# Looking for a target density among crystals of three elements

Which of these 10 crystals of three elements has a density of 6.922 g/cm³, within 0.200 g/cm³? We'll check them one by one, using PET-OMAD-S in UPET 0.3.1.

We don't have to calculate the mean atomic mass. It's already known for every candidate:

```
candidate,structure,mean atomic mass (u)
Al4AuPd,R-3m,69
Nb2MoB6,R-3m,39
ZrSi2N4,R3m,29
CsAg4Se3,P4/mmm,100
Al3BN4,Cm,18
GeSn4C3,P-43m,73
Ga3InN4,Cm,48
ZnCdP4,F222,50
Mg3Zn5S8,Pm,41
ZnPtGe2,P-3m1,101
```

Here is a useful trend. Among crystals of three elements, when the mean atomic mass is higher, the density is mostly higher too. Earlier results show this. We follow it.

The first run is Al4AuPd, and it gives 6.498 g/cm³. That's below the target. We go for a higher mean atomic mass: GeSn4C3, with 73 u. Result: 6.469 g/cm³. The result for GeSn4C3 moved away from the target. That goes against the rule of thumb. So the mean atomic mass isn't all that counts. We keep going. Since the value is too low, we look for a higher mean atomic mass. CsAg4Se3 has 100 u, and its result is 6.819 g/cm³. This crystal fits. The search ends here.